### Solving for the strain along [001] under uniaxial stress at which Ag3Pd (I4/mmm) reaches a target density

At which strain along [001] under uniaxial stress does the density of Ag3Pd (I4/mmm) come to 10.889 g/cm³, within 0.005 g/cm³? We answer this with EAM calculations in LAMMPS. Only the following settings can be computed: -1.5, 0, +1.5 and +3 %.

A run at +3 % comes first. It returns 10.849 g/cm³. The value so far is too low. We know that stretching a crystal usually lowers its density. The next setting is therefore 0 %. It gives 10.927 g/cm³. Draw a straight line through the last two points. It meets the target near +1.5 %. At +1.5 %, the closest setting, we get 10.892 g/cm³. This matches the target of 10.889 g/cm³ within the tolerance. The search ends after three runs.

Each run described above appears once in the next table. The rows follow the order of the calculations.

| strain (%) | density (g/cm³) |
|---|---|
| 3 | 10.849 |
| 0 | 10.927 |
| 1.5 | 10.892 |